Aim: among 9 crystals of space group Amm2, find one with a band gap of 1.50 eV, within 0.06 eV. Candidates are calculated one by one with WC in SIESTA 5.4.2.

The mean nearest-neighbour distance of every candidate is known from earlier calculations and listed below.

| candidate | mean nearest-neighbour distance (Å) |
|---|---|
| GaIn3Sb3P | 2.6194 |
| NbTlF8 | 2.0056 |
| BaZr2SnO6 | 2.1443 |
| TaTlF8 | 2.0027 |
| Ga4SbAs3 | 2.4910 |
| Al3InP4 | 2.3980 |
| In4Sb3P | 2.7075 |
| AlGa7Au4 | 2.6363 |
| VTlF8 | 1.9160 |

Among crystals of space group Amm2, those whose mean nearest-neighbour distance is larger have mostly shown a smaller band gap in earlier results. The search uses this as a guide.

TaTlF8 comes first. Its band gap is 1.40 eV. The result is too low. Next comes VTlF8, whose mean nearest-neighbour distance is smaller (1.9160 Å). It gives 1.50 eV. That matches the target of 1.50 eV, so this is the crystal sought, found after two runs.